For 9 crystals that contain antimony, the question is which one has a minimum direct gap of 0.39 eV, give or take 0.08 eV. The minimum direct gap of each candidate is calculated in turn with evGW@r2SCAN in VASP 6.6.1. The geometries come from an earlier relaxation with r2SCAN. Already available for all candidates is the mean atomic mass, given in this table.

| candidate | structure | mean atomic mass (u) |
|---|---|---|
| Ga3InSb4 | P-43m | 101 |
| GaIn4Sb2P3 | Imm2 | 87 |
| In6SbAsP4 | C222 | 84 |
| Al3SbAs2 | I-4m2 | 59 |
| Al6SbAsP4 | C222 | 40 |
| GaSbO4 | C2/m | 43 |
| In6BSb7 | R3 | 111 |
| Al6Sb3As2P | Cm | 59 |
| Ga6SbAsP4 | C222 | 62 |

Guided by earlier results for crystals that contain antimony, the search assumes that a higher mean atomic mass mostly means a smaller minimum direct gap.

First in line is In6SbAsP4, with a minimum direct gap of 0.70 eV. The result exceeds the target. Moving to a higher mean atomic mass, the next candidate is GaIn4Sb2P3 (87 u), which gives 0.60 eV. With the result too high, Ga3InSb4 follows, having a higher mean atomic mass of 101 u. It gives 0.58 eV. That is too high, so a crystal with a higher mean atomic mass comes next: In6BSb7, with 111 u. It gives 0.27 eV. After four runs, the search ends without a match. Judging from the computed results and the search rule, the mean atomic mass of the wanted crystal is expected to lie between 101 u and 111 u. No remaining candidate has a mean atomic mass in that interval. The closest result was that of In6BSb7, with 0.27 eV.